### Locating the thickness of a film with (110) faces at which SrTe (rock salt) attains a target minimum direct gap

We determine the thickness of a film with (110) faces at which the minimum direct gap of SrTe (rock salt) reaches 1.416 eV within 0.040 eV, using PBEsol calculations in GPAW 26.7.0. Calculations are available only at the following settings: 4.7, 9.4, 14 and 18.7 Å.

Starting at 9.4 Å, the calculation returns 1.867 eV. The result is above the target. A single run does not indicate the direction, so 18.7 Å is tested next, giving 1.425 eV. As this is within tolerance of the target value, no further runs are needed.